What share of Ga replaced by Al brings the lattice parameter a of MgGa4CdO8 (F-43m) to 8.4349 Å? We accept anything within 0.0100 Å and find it with SevenNet-0 calculations in SevenNet 0.13.0. Keep in mind that runs are possible only at 0, 25, 50, 75 and 100 %, and at no other setting.

Starting at 75 %, we get 8.3945 Å. That is too low, and from one run we can't tell which way to go. So we try 25 % as well, which gives 8.5379 Å. Putting a straight line through the last two results puts the target at roughly 61 %. The closest setting is 50 %, and there we get 8.4656 Å. We end up with 50 % and 75 %, two neighbouring settings whose results bracket 8.4349 Å without either falling within the tolerance. The closer one is 50 %, at 8.4656 Å. A straight line between them crosses the target at about 61 %.

Every run mentioned so far appears in the table below, earliest first.

| share replaced (%) | a (Å) |
|---|---|
| 75 | 8.3945 |
| 25 | 8.5379 |
| 50 | 8.4656 |